Which of 8 crystals of space group P3m1 that contain arsenic has a band gap of 0.238 eV, to within 0.050 eV? I answer it with LDA (VWN) in FLEUR MaX-R8.1, one candidate after another. For the structures, I rely on relaxations done with PBE before the present calculations. For each candidate, the mean atomic mass is already known. The table gives it.

```
candidate  mean atomic mass (u)
Al2GaAsP2                  43.4
In2SbAs                   106.6
AlIn2As2N                  70.1
Al3Sb2As                   66.6
Al2BiAs                    84.5
Al3AsP2                    36.3
AlInAs2                    72.9
AlBAs2                     46.9
```

I let earlier results for crystals of space group P3m1 that contain arsenic guide the choice. In those, the band gap is mostly smaller where the mean atomic mass is higher.

For Al2BiAs, the first candidate, the band gap comes out at 0.000 eV. That is too low, so I take a crystal with a lower mean atomic mass next: AlInAs2, whose mean atomic mass is 72.9 u. It gives 0.158 eV. A linear estimate places the target at a mean atomic mass near 67.0 u. Among the remaining crystals, Al3Sb2As with 66.6 u is closest. It gives 0.221 eV. This meets the target 0.238 eV within the tolerance, and the search ends with this crystal.